A search of crystals that contain cadmium for a specified band gap

The task was to identify which of 15 crystals that contain cadmium has a band gap of 2.307 eV within 0.100 eV. The band gap was computed successively for individual candidates with PBE+D3 in SIESTA.

The following table gives the formation energy of the candidates, taken from earlier calculations.

```
candidate    structure  formation energy (eV/atom)
MgZnCd2Te4      P222_1                       −0.46
Na6CdBr8         Fm-3m                       −1.77
ZnCdTe2           P3m1                       −0.31
MgCdHgTe3         C222                       −0.43
Ca3CdF8          Pm-3m                       −3.70
Mg2Cd3HgTe6         C2                       −0.46
Cd5Te4Se           R3m                       −0.39
CdI2         CdI2 type                       −0.95
Ba4SrCdO6         Pmmm                       −2.57
CdHgTeS            R3m                       −0.33
Na6CdI8          Fm-3m                       −1.51
CdI2            P6_3mc                       −0.95
MgZn2CdO4       I4/mmm                       −1.67
Zn3CdP8           C222                       −0.16
MgZn2CdTe4       P-4m2                       −0.42
```

Earlier results for crystals that contain cadmium show that those with a higher formation energy mostly have a smaller band gap. This trend was used to guide the choice among the candidates.

We began with MgZnCd2Te4, for which the band gap is 1.290 eV. Since the result is too low, Na6CdI8, whose formation energy is lower at −1.51 eV/atom, was calculated next, giving 2.528 eV. The value lies above the target. The next candidate, CdI2 (CdI2 type), has a higher formation energy of −0.95 eV/atom and gives 2.361 eV. With the tolerance met, this crystal is identified as the one sought.